To find the share of O replaced by N giving Ga4SiSnO10 (Amm2) a maximum gap near the Fermi level of 1.219 eV (tolerance 0.070 eV), a series of PBEsol calculations was run in the unnamed code. Permitted settings for the runs: 0, 3.33, 5 and 10 %.

The first run, at 0 %, gives 2.310 eV.

The first run used a setting at one end of the range, and its result was too high. Only settings on one side of it remain, so 3.33 % is run next. It gives 1.377 eV.

The change was in the right direction but too small. A run further on, at 10 %, yields 0.976 eV.

A straight line through the last two runs reaches the target at about 6.0 %. The nearest available setting is 5 %, which gives 1.190 eV.

This is within the tolerance, and the search ends.